**Matching a set density within a group of crystals of space group Cmc2_1**

This search covers 8 crystals of space group Cmc2_1. The goal is a density of 3.034 g/cm³, within 0.100 g/cm³. Candidates are calculated one at a time with r2SCAN+D3(BJ) in GPAW.

The table below lists the candidates with their known mean atomic mass.

| candidate | mean atomic mass (u) |
|---|---|
| HgCl2 | 90 |
| HgI2 | 151 |
| In2Te5 | 124 |
| HCl | 18 |
| ZrGeTe4 | 112 |
| BrF3 | 34 |
| ScHO2 | 19 |
| HgBr2 | 120 |

For crystals of space group Cmc2_1, earlier results link two properties. A higher mean atomic mass mostly comes with a higher density. We pick candidates with this in mind.

We begin with ZrGeTe4, which gives 6.297 g/cm³. The last result is too high. We therefore try ScHO2, whose mean atomic mass of 19 u is lower. This gives 3.096 g/cm³. The tolerance is met. We have found the crystal we were looking for.